Matching a required change in volume per atom within a set of point defects in crystals that contain selenium

This record covers a search among 14 point defects in crystals that contain selenium for a change in volume per atom of -3.00 % within 0.20 %. The change in volume per atom of each candidate was calculated individually, using PBE+D3(BJ) in GPAW.

The table below records the distance to the site's neighbours of each candidate, as obtained in earlier calculations.

```
candidate   crystal structure                                            defect  mean distance to neighbours (Å)
Ga3InSe4                 P3m1                         S-doped, cell of 32 atoms                           2.4004
GaIn3TeSe3               P3m1                        Al-doped, cell of 32 atoms                           2.5413
Ga3InSe3S                P3m1                                          16.7% Cl                           2.6480
HfSeS                    P3m1                                            20% As                           2.7873
MoSeS                   P-3m1                        Te-doped, cell of 24 atoms                           2.6900
Ga2SeS                  P-6m2                        Br-doped, cell of 32 atoms                           2.6833
Al4TeSe2S                P3m1                         I-doped, cell of 32 atoms                           2.8527
GaInTeSe                  R3m  25% Hg, −2.4% biaxial strain in the (0001) plane                           2.6619
WMoSeS3                    Pm                        Br-doped, cell of 24 atoms                           2.6296
Sn2SeS3                  P3m1                         I-doped, cell of 24 atoms                           3.0253
TaWSe2S2                P-6m2                        Nb-doped, cell of 24 atoms                           2.4661
WMoSe4                  P-3m1                                          16.7% Nb                           2.5645
ZrSeS                    C2/m                                             25% N                           2.0533
In2SeS                  P-6m2                        Cl-doped, cell of 32 atoms                           2.7368
```

The candidates were ordered using a trend found in earlier results for point defects in crystals that contain selenium: those with a larger distance to the site's neighbours mostly had a larger change in volume per atom. Run one was done for HfSeS with 20% As and gave -1.80 %. To bring the value down, a smaller distance to the site's neighbours was needed. Br-doped WMoSeS3, at 2.6296 Å, was calculated and returned 0.12 %. Br-doped WMoSeS3 did not follow the rule of thumb: its result moved away from the target. The distance to the site's neighbours alone was therefore not decisive, and further candidates were calculated. With the result too high, the search moved to a smaller distance to the site's neighbours: S-doped Ga3InSe4 (2.4004 Å), which gave -0.70 %. The value was above the target. ZrSeS with 25% N followed, with a smaller distance to the site's neighbours of 2.0533 Å, and yielded -3.10 %. This crystal satisfied the criterion, and the search was closed.